Choosing among crystals of space group Pm to match a set effective hole mass

The aim is to find a crystal among 10 crystals of space group Pm whose effective hole mass is 0.38 mₑ, accurate to 0.03 mₑ. Candidates are run one at a time with GLLB-SC in GPAW 26.7.0. Structures were not relaxed in these runs but taken from a prior relaxation with PBE. We already have the band gaps of all the candidates from earlier work:

| candidate | band gap (eV) |
|---|---|
| AlIn3N4 | 1.03 |
| ZrSi5N8 | 4.61 |
| MgHg3SeS3 | 0.72 |
| ScGa2BN4 | 3.57 |
| MgZn2CdTe4 | 1.70 |
| Pb2TeS | 1.16 |
| Zn8Te3Se3S2 | 1.06 |
| MgZnCd2Se4 | 2.09 |
| Ba5Sr3Zn4S12 | 4.03 |
| Ga8As3P5 | 1.57 |

In earlier work on crystals of space group Pm, the effective hole mass has generally been larger where the band gap is larger, so we pick candidates with that in mind. We start with ZrSi5N8, which gives 1.44 mₑ. Since the value is too high, a crystal with a smaller band gap comes next. That is AlIn3N4, at 1.03 eV, and it yields 0.28 mₑ. From a straight line through the last two results, the band gap we want is about 1.34 eV. The nearest remaining candidate is Pb2TeS (1.16 eV), giving 0.20 mₑ. Against the rule of thumb, Pb2TeS ends up further from the target. The band gap is therefore only part of the picture, and the search continues. Since the value is too low, a crystal with a larger band gap comes next. That is MgZn2CdTe4, at 1.70 eV, and it yields 0.30 mₑ. The last two results, taken on a straight line, reach the target at a band gap of approximately 2.13 eV. The candidate closest to this value is MgZnCd2Se4 (2.09 eV), for which the result is 0.39 mₑ. That makes this the crystal we were after, and the search is complete.